The task is to find the thickness of a film with (11-20) faces at which NiAs (NiAs type) has a mean nearest-neighbour distance of 2.3628 Å, within 0.0010 Å. Calculations with SevenNet-0, run in SevenNet 0.13.0, provide the answer. The available runs cover 3.6, 5.5, 7.3 and 9.1 Å and nothing in between.

We start at 3.6 Å and obtain 2.3343 Å. With the first run at an extreme setting already falling short, the search can move in one direction only. It continues with 7.3 Å and obtains 2.3586 Å. The direction was right, but the step was too short. A run at 9.1 Å, further along, yields 2.3634 Å. The value meets the target of 2.3628 Å within the tolerance. The search is complete after three runs.